The task: among 13 crystals of space group Pmc2_1, find one with a shear modulus of 118.6 GPa, within 3.0 GPa. Each candidate takes a PET-OMat-S calculation in UPET 0.3.1, run one after another.

Here is the volume per atom of each candidate, as found in earlier calculations.

| candidate | volume per atom (Å³) |
|---|---|
| TaVGe4 | 16.4 |
| HfPdSi2 | 16.3 |
| MgZnSe2 | 25.3 |
| CoNiB2 | 7.9 |
| NiRuSi2 | 12.9 |
| NiIrGe2 | 14.8 |
| Pt2WSi3 | 15.1 |
| HfWO5 | 17.8 |
| ZrPdSi2 | 16.5 |
| VCo4Si | 10.9 |
| TiPdSi2 | 15.0 |
| PtIrSi2 | 14.9 |
| Al2SbAs | 26.7 |

Earlier results for crystals of space group Pmc2_1 show that those with a larger volume per atom mostly have a lower shear modulus. We use this to guide the choice.

The calculation for HfWO5, the first candidate, gives 30.1 GPa.

That is too low, so the next crystal should have a smaller volume per atom: CoNiB2, with 7.9 Å³. It gives 119.3 GPa.

So this is the crystal we wanted, found after two runs.